## Finding the pressure that gives TaVS5 (I4mm) the wanted lattice parameter a

I want to know at which pressure the lattice parameter a of TaVS5 (I4mm) comes to 6.309 Å, within 0.001 Å. To find out, I run PBE calculations in GPAW. For this question, I am limited to 0, 0.5, 1 and 2 GPa.

My first run is at 0 GPa. The result is 6.329 Å.
My result is too high at this point. Since pressure usually shortens the lattice parameters, the next setting should be 0.5 GPa. It gives 6.322 Å.
A linear estimate based on the last two runs gives about 1.43 GPa. Since 1 GPa is the nearest setting available, I run it and find 6.316 Å.
If I draw a straight line through the last two results, it meets the target near 1.58 GPa. I run the closest available setting, 2 GPa, and obtain 6.308 Å.
With this I have reached 6.309 Å within the tolerance, after four runs in all.